This search goes through 14 crystals with the zinc-blende structure to find one whose band gap is 0.992 eV, within 0.060 eV. Candidates are run one at a time with LDA (VWN) in FLEUR. The crystal structures were relaxed beforehand with PBEsol, a different method from the one used for these values.

Each candidate's mean atomic mass is known in advance. The values are:

| candidate | mean atomic mass (u) |
|---|---|
| AlN | 20.49 |
| ZnSe | 72.18 |
| AlAs | 50.95 |
| GdN | 85.63 |
| HgTe | 164.09 |
| ZnO | 40.69 |
| TaGe | 126.79 |
| AlSb | 74.37 |
| AgSe | 93.42 |
| SiC | 20.05 |
| InAs | 94.87 |
| SnC | 65.36 |
| AlP | 28.98 |
| InN | 64.41 |

The search is guided by a trend seen in earlier results for crystals with the zinc-blende structure. Those with a higher mean atomic mass mostly have a smaller band gap. The first candidate is ZnSe, and its band gap comes out as 1.107 eV. Too high, so we choose a higher mean atomic mass. The next candidate is GdN (85.63 u), which gives 1.009 eV. This is the crystal the search was looking for.